## Looking for the strain along [0001] under uniaxial stress that gives AuPdSn2 (P-3m1) the wanted Fermi velocity

We want the Fermi velocity of AuPdSn2 (P-3m1) at 9.29 ×10⁵ m/s, within 0.04 ×10⁵ m/s, and need the strain along [0001] under uniaxial stress that gets us there. Method: PBE, program: GPAW 26.7.0. The available settings are limited to -1, 0, +1 and +2 %, and the answer must be sought among these.

The first run, at 0 %, gives 9.39 ×10⁵ m/s. That is too high, and one run doesn't show which way to go, so we tried +2 % next. It gives 9.55 ×10⁵ m/s. A straight line through the last two runs hits the target at about -1.3 %. The nearest available setting is -1 %, which gives 9.17 ×10⁵ m/s. No setting hits the target. -1 % and 0 % are neighbours and their results bracket 9.29 ×10⁵ m/s, yet both miss the tolerance. Best of the two is 0 % with 9.39 ×10⁵ m/s. Interpolating linearly, the target would be reached at about -0.5 %.